# Matching a target lattice parameter b of Zr3HfN4 (Cmmm) through adjustment of the share of N replaced by C

The aim is to determine the share of N replaced by C at which the lattice parameter b of Zr3HfN4 (Cmmm) reaches 9.19 Å to within 0.01 Å. The question is addressed through calculations with PET-MAD-S 1.6 in UPET. Runs were possible at 0, 25, 50, 75 and 100 % only, and the discussion below is confined to these settings.

Beginning at 100 %, the first run returns 9.40 Å. The value obtained at the extreme setting used first is too high. This leaves only the settings on one side to be examined, beginning with 50 %, for which the calculation gives 9.27 Å.

Drawing a straight line through the two most recent results, the target would be met at approximately 19 %. The calculation is therefore made at 25 %, the nearest available setting, and gives 9.22 Å. A linear estimate based on the last two runs places the target near 10 %. The closest setting that can be used is 0 %, and there the result is 9.17 Å. A linear interpolation between the results for 0 % and 25 % suggests that the target of 9.19 Å would be reached at approximately 10 %. These two settings are neighbours, however, and neither yields a result within the tolerance, so the search ends without a match. The closer of them is 0 %, with 9.17 Å.